Which of 12 crystals that contain potassium has a formation energy of −2.505 eV/atom, within 0.090 eV/atom? We calculate the formation energy one candidate at a time with PBEsol in GPAW.

For each candidate, we already know the mean nearest-neighbour distance from previous calculations. The table collects these values.

| candidate | mean nearest-neighbour distance (Å) |
|---|---|
| KSc2AgSe4 (P2/m) | 2.75 |
| CsK3S6 (Cm) | 2.54 |
| K4BeAsP (R3m) | 2.75 |
| K3Na2Cl5 (Immm) | 2.90 |
| KLaSn2Te6 (P4/mmm) | 3.10 |
| RbKAl2Cl8 (Cmmm) | 2.51 |
| CsKHfF6 (P3m1) | 2.20 |
| K3Ta3B2O12 (P-62m) | 1.84 |
| K6ZnS4 (P6_3mc) | 2.79 |
| KMnF3 (cubic perovskite) | 2.27 |
| K10Au2AsP3 (P3m1) | 2.92 |
| RbK5Cl6 (C2/m) | 3.10 |

The choice of candidates follows earlier results for crystals that contain potassium, in which those with a larger mean nearest-neighbour distance mostly show a higher formation energy. For K10Au2AsP3, the first candidate, we get −0.390 eV/atom. This is too high, so we move to a crystal with a smaller mean nearest-neighbour distance: CsKHfF6, with 2.20 Å. It gives −3.410 eV/atom. A straight line through the last two results puts the target at a mean nearest-neighbour distance of about 2.42 Å. Of the crystals left, RbKAl2Cl8 comes nearest, with 2.51 Å. It gives −1.679 eV/atom. Fitting a straight line to the last two results gives about 2.36 Å for the mean nearest-neighbour distance. The closest candidate left is KMnF3 (2.27 Å), which yields −2.458 eV/atom. The search therefore ends with this crystal as the one we are looking for.